## Finding a target electron affinity among single layers that contain oxygen

Question: which of 8 single layers that contain oxygen has an electron affinity of 2.40 eV, within 0.10 eV? Method: PBEsol in Quantum ESPRESSO 7.5, one candidate per run. PBE was used for the preceding structure relaxation. Earlier calculations give the band gap of each candidate. They are listed below.

```
candidate  band gap (eV)
VIBrO               0.52
MgO                 3.03
GeO                 2.99
CdPbO2              1.53
NbIBrO              0.87
BrO3                0.92
TaIBrO              0.88
SrBi2O4             2.74
```

Earlier results for single layers that contain oxygen show that a larger band gap mostly goes with a smaller electron affinity. This guides the choice of candidates.

1. The search starts with TaIBrO. The result is 4.20 eV.
2. This is too high. A crystal with a larger band gap is next: CdPbO2, with 1.53 eV. It gives 2.43 eV.

The search ends with this crystal, after two runs. Its result is within the tolerance.